Using r2SCAN in GPAW 26.7.0, we looked for the strain along [0001] under uniaxial stress at which the minimum direct gap of ScAl2InN4 (P3m1) equals 2.255 eV to within 0.009 eV. Before these calculations, all structures were relaxed with PBEsol. Runs are only possible at the following settings: -3, -2, -1 and 0 %.

The first run, at 0 %, gives 2.129 eV. The first run used the setting at the very end of the range, and its result came out too low. That leaves only the settings on one side of it, so the next run used -2 %, which gave 2.255 eV. That is close enough to the target of 2.255 eV, and no further runs are needed.